Runs with CHGNet 0.3.0 in the chgnet package are used to find the strain along [001] under uniaxial stress that brings the mean nearest-neighbour distance of SrCuO2 (Cmcm) to 2.071 Å, within 0.001 Å. Calculations are available only at -3.6, -2.4, -1.2 and 0 %.

Starting at 0 %, the value is 2.051 Å.

Too low at the end of the range: the first run leaves only one side to search. Running -2.4 % next gives 2.069 Å.

The target is still further on, so -3.6 % comes next. It gives 2.071 Å.

The search therefore ends, since the result is within the tolerance.